**A target lattice parameter c for Y2Al8Co (P4/mmm) and the pressure that yields it**

This search concerns Y2Al8Co (P4/mmm). We want its lattice parameter c to come to 10.98 Å, within 0.02 Å, by choosing the pressure. Each setting is calculated with PBE in GPAW. Only a fixed set of settings is available. These are 0, 5, 10 and 15 GPa.

The first run is at 0 GPa. It gives 11.18 Å. The result so far is too high. We know that pressure usually shortens the lattice parameters. So the next run uses 5 GPa. It gives 10.98 Å. The target of 10.98 Å is met at 5 GPa, with 10.98 Å. In total we made two runs.